## Locating the biaxial strain in the (001) plane at which AlGa3Bi2As2 (Pm) reaches a target mean nearest-neighbour distance

Calculations with PBE in GPAW 26.7.0 determine at which biaxial strain in the (001) plane the mean nearest-neighbour distance of AlGa3Bi2As2 (Pm) comes to 2.592 Å within 0.002 Å. The available settings are limited to -2, -1, 0, +1 and +2 %.

The search begins at 0 %, which gives 2.574 Å. We know that stretching a crystal usually moves its atoms apart. As the present value is too low, the search continues with +1 % and obtains 2.583 Å. From a straight line through the two most recent runs, the target lies at roughly +2.0 %. At +2 %, the closest available setting, we find 2.592 Å. The result meets the target of 2.592 Å within the tolerance, so the search stops after three runs.